Matching a target mean nearest-neighbour distance in CuAg2Sn (Pmn2_1) through the pressure

Which pressure brings the mean nearest-neighbour distance of CuAg2Sn (Pmn2_1) to 2.782 Å, give or take 0.004 Å? The calculations below, done with CHGNet 0.3.0 in the chgnet package, settle it. As for the grid, it covers 0, 4, 8 and 12 GPa and nothing in between, since no other settings could be run.

I began at 0 GPa and got 2.858 Å. So far the result is too high, and pressure usually brings the atoms closer together. That points to 8 GPa, and running it gave 2.809 Å.

Drawing a straight line through the last two points puts the target near 12.4 GPa. At 12 GPa, the closest setting available, the result is 2.785 Å. That matches 2.782 Å within tolerance, so the search is done.